# Which of the crystals that contain aluminium has the band gap we need

Which of these 10 crystals that contain aluminium has a band gap of 7.6 eV, to within 0.2 eV? We work through them one at a time with mBJ in VASP. We did not relax the structures again here. They come from an earlier relaxation with PBE.

Each candidate's mean atomic mass is known in advance and given below.

```
candidate                 mean atomic mass (u)
LuAl2GaO6 (R3)                           39.47
YAlO3 (cubic perovskite)                 32.78
ScAl2InN4 (Pm)                           33.72
AlGa6Sb2As5 (Cm)                         75.96
MgZnAl4O8 (F-43m)                        23.26
Al3InN4 (P3m1)                           31.47
Al2O3 (R-3c)                             20.39
ScTaAl2O7 (Cmmm)                         35.62
ZrAl2PbO6 (I-42m)                        44.84
Mg3AlBS6 (Pmn2_1)                        27.55
```

Earlier results for crystals that contain aluminium show that those with a higher mean atomic mass mostly have a smaller band gap. We use this to guide the choice among the candidates.

First up is ScAl2InN4, with a result of 3.1 eV.

To bring the value up we choose a lower mean atomic mass: Al2O3 has 20.39 u and gives 7.6 eV.

That meets the target of 7.6 eV within the tolerance, and the search stops here.